**Target transverse speed of sound within crystals of space group Pm-3m**

We want a crystal with a transverse speed of sound of 1.546 km/s, within 0.100 km/s, from a list of 14 crystals of space group Pm-3m. Method: PET-OMAD-S, program: UPET, one candidate per run.

From earlier calculations we already know the mean nearest-neighbour distance for every candidate. Here they are:

| candidate | mean nearest-neighbour distance (Å) |
|---|---|
| La4P3Te | 3.0544 |
| ScIn3N4 | 2.3064 |
| TaO | 2.0935 |
| Li4HCl3 | 2.4677 |
| Sc3SnC | 2.4251 |
| Ge | 2.6618 |
| Al4P3N | 2.4244 |
| CaMg3S4 | 2.6579 |
| CaCd3F8 | 2.3378 |
| YSc3Sb4 | 2.9484 |
| SrPb3Te4 | 3.2464 |
| AlIn3N4 | 2.2696 |
| MgZn3O4 | 2.1276 |
| CsRb3I4 | 3.6964 |

Among crystals of space group Pm-3m, a larger mean nearest-neighbour distance mostly goes with a lower transverse speed of sound in earlier results. We use that to guide the choice.

Run 1 is Li4HCl3, and the transverse speed of sound comes out as 3.584 km/s. Too high, so we chose SrPb3Te4, with a larger mean nearest-neighbour distance of 3.2464 Å. It gives 1.593 km/s. That settles it: this is the crystal we were looking for.